Using PBE in VASP 6.6.1, we look for the biaxial strain in the (11-20) plane at which Ga2O3 (R-3c) has a density of 6.24 g/cm³, give or take 0.01 g/cm³. The workflow supports runs at -1.5, -1, -0.5 and 0 % and at no other settings.

The first run, at 0 %, gives 6.16 g/cm³. With the value too low at this point, the physics helps: stretching a crystal usually lowers its density. Following that, the next setting is −1 %, which gave 6.24 g/cm³. That is inside the tolerance for a target of 6.24 g/cm³, so we stop after two runs.